The task is to find a crystal with a minimum direct gap of 1.12 eV among 11 crystals of space group P4_2/mnm. A result within 0.10 eV counts. We run r2SCAN in VASP, one candidate at a time.

Each candidate's mean atomic mass is known in advance. The table gives it:

| candidate | mean atomic mass (u) |
|---|---|
| ZrO2 | 41.1 |
| AlN | 20.5 |
| MgO | 20.2 |
| AlAs | 51.0 |
| SiC | 20.0 |
| ZnSe | 72.2 |
| AlP | 29.0 |
| In3Ru | 111.4 |
| Ta2ZnO6 | 58.1 |
| Ga3Os | 99.8 |
| AlSb | 74.4 |

Among crystals of space group P4_2/mnm, a higher mean atomic mass mostly goes with a smaller minimum direct gap. This guides our choice.

Candidate one is AlP, with a result of 2.21 eV. Too high, so the next pick has a higher mean atomic mass. That is Ta2ZnO6, at 58.1 u, and it comes out at 3.39 eV. This is a setback. Ta2ZnO6 took us away from the target, against the rule of thumb. The mean atomic mass alone does not decide the result. We go on. Since the value exceeds the target, the next candidate should have a higher mean atomic mass. This is In3Ru, at 111.4 u, which yields 0.77 eV. A linear estimate from the last two results points to a mean atomic mass near 104.3 u. The closest remaining candidate is Ga3Os, with 99.8 u. Its result is 1.10 eV. This crystal is the one we were looking for.